Aim: to find which of 9 crystals of space group P-3m1 has a shear modulus of 133 GPa, within 5 GPa. The shear modulus is calculated with PET-OMat-S in UPET, one candidate at a time.

Values of formation energy from earlier calculations are given for all candidates in the table below.

| candidate | formation energy (eV/atom) |
|---|---|
| Mg3Sb2 | −0.351 |
| Ti2NbN3 | −1.499 |
| ZrWN2 | −0.796 |
| Ga3Fe3Co4Ni2 | −0.212 |
| HfTa2N3 | −1.206 |
| Mg3As2 | −0.594 |
| MnZnS2 | −0.509 |
| Zr2NbCN2 | −1.254 |
| Mg3P2 | −0.648 |

The choice is guided by earlier results for crystals of space group P-3m1: in most of them, a higher formation energy is accompanied by a lower shear modulus.

First to be calculated is HfTa2N3, with 80 GPa. Since the value lies below the target, Ti2NbN3 is chosen for its lower formation energy of −1.499 eV/atom. Its result is 130 GPa. The crystal sought has thus been found, and the search is complete.